### Screening crystals of space group Fd-3m by elastic constant C12

Our aim was to identify, among 10 crystals of space group Fd-3m, a crystal with an elastic constant C12 of 39.45 GPa to within 3.00 GPa. Each candidate's elastic constant C12 was calculated in turn with MACE-MPA-0 in MACE 0.3.16. As a starting point, the formation energy of each candidate, obtained in earlier calculations, is given in the table below.

| candidate | formation energy (eV/atom) |
|---|---|
| Si2Bi2O7 | -2.023 |
| Sc2Ti2O7 | -3.342 |
| Al3Te4 | -0.405 |
| Lu2Hf2O7 | -3.728 |
| Sn2Sb2O7 | -1.531 |
| Lu2Zr2O7 | -3.573 |
| Cd2Bi2O7 | -1.038 |
| KRu2S6 | -0.194 |
| Lu2Ti2O7 | -3.509 |
| CsAlS2 | -1.074 |

Among crystals of space group Fd-3m, a higher formation energy has generally gone together with a lower elastic constant C12 in earlier results, so the search was steered accordingly.

1. The search opened with Cd2Bi2O7, which gave 64.47 GPa.
2. This is too high, so we turned next to a crystal with a higher formation energy, namely KRu2S6, whose formation energy is -0.194 eV/atom. It gave 40.47 GPa.

This is the crystal that was sought, so the search ended here after two runs.